The task is to find the biaxial strain in the (001) plane at which GaAlP2 (P-4m2) has a maximum zone-centre phonon frequency without LO shift of 419 cm⁻¹, to within 1 cm⁻¹. The calculations use PBE in VASP. Calculations are available only at the following settings: -1, 0, +1 and +2 %.

At 0 %, the starting point, the result is 423 cm⁻¹.

This is too high, and with only one run it is not yet clear which way to go. A second run is therefore made at +1 %, giving 419 cm⁻¹. This is within the tolerance, so the search ends here.